The question addressed here is at which biaxial strain in the (001) plane the minimum direct gap of YSc2InN4 (P2/m) reaches 0.66 eV, within 0.01 eV, and it is answered by LDA calculations in Quantum ESPRESSO. Structural relaxation had been performed earlier with r2SCAN, and the resulting crystal structures were used as they were. Calculations are available only at 0, +1.2, +2.4 and +3.6 %, so the answer can be given only in terms of these settings.

The search begins at 0 %, where the calculation yields 0.71 eV. With the first run at one end of the range producing a value that was too high, only settings lying on one side were left to examine. Of these, +2.4 % came next, and the result was 0.66 eV. The result is thus within the tolerance, which concludes the search after two runs.